This search goes through 11 crystals of space group C2/m that contain oxygen to find one with a volume per atom of 12.9 Å³, within 0.2 Å³. Candidates are calculated one by one with PET-OMat-S, using UPET. The mean atomic mass is known for all candidates and is given below.

| candidate | mean atomic mass (u) |
|---|---|
| Mg3ZnO4 | 25 |
| AlNi2Cu3O6 | 36 |
| EuGaO3 | 54 |
| TiNb2VO8 | 34 |
| TiSn3O8 | 44 |
| MgMnO2 | 28 |
| NaAgO2 | 41 |
| Ba3MoO6 | 60 |
| Li2IrO3 | 42 |
| TiTa2NbO8 | 53 |
| HfMoN2O2 | 56 |

For crystals of space group C2/m that contain oxygen, earlier results give a useful rule: when the mean atomic mass is higher, the volume per atom is mostly larger too. The choice below follows this rule.

1. Starting with Ba3MoO6, we obtain 17.5 Å³.
2. Too high. Following the rule of thumb, we pick Mg3ZnO4, with a lower mean atomic mass of 25 u. The result is 9.8 Å³.
3. Linear estimate from the last two results: mean atomic mass about 39 u. The nearest remaining candidate, NaAgO2 at 41 u, gives 13.7 Å³.
4. Linear estimate: a mean atomic mass of about 38 u. Nearest candidate left: AlNi2Cu3O6, with 36 u. Result: 10.8 Å³.

The search ends here without a match. From the results so far and the rule that guided the search, the wanted crystal should have a mean atomic mass between 36 u and 41 u. None of the untried candidates falls in that range. The closest result was that of NaAgO2, at 13.7 Å³.